# Finding the strain along [100] under uniaxial stress at which CaCu2O3 (Pmmn) reaches a target volume per atom

For CaCu2O3 (Pmmn), which strain along [100] under uniaxial stress brings the volume per atom to 12.072 Å³? We accept a result within 0.010 Å³. Calculations are done with SG4, using VASP 6.6.1. Runs are possible only at -3, -1.5, 0, +1.5 and +3 %.

At 0 %, the first run gives 12.155 Å³. So far the value is too high. Physics helps here: stretching a crystal usually gives it more volume. The next run therefore uses -1.5 % and gives 12.109 Å³. Draw a straight line through the last two points. It hits the target near -2.7 %. The next run is at -3 % and gives 12.039 Å³. The neighbours -3 % and -1.5 % enclose the target of 12.072 Å³. Still, neither result is within the tolerance. The best available setting is -3 %, with 12.039 Å³. A linear estimate places the target at roughly -2.3 %.